We want an ionisation energy of 5.127 eV for MgZnCdO3 (P3m1), within 0.020 eV. The setting to change is the thickness of a film with (11-20) faces. All runs are PBEsol calculations in VASP. We can only run the calculation at 4.6, 6.2, 7.7 and 9.3 Å. No other settings are available.

The first setting is 4.6 Å. It gives 5.465 eV. The first run used the setting at one end of the range, and its result was too high. Only settings on one side remain. The next run uses 7.7 Å and gives 5.211 eV. The step helped, but too little. A run further on, at 9.3 Å, gives 5.132 eV. The value matches 5.127 eV within the tolerance, and no further run is needed.

Each run is shown below, in the order in which it was made.

| thickness (Å) | ionisation energy (eV) |
|---|---|
| 4.6 | 5.465 |
| 7.7 | 5.211 |
| 9.3 | 5.132 |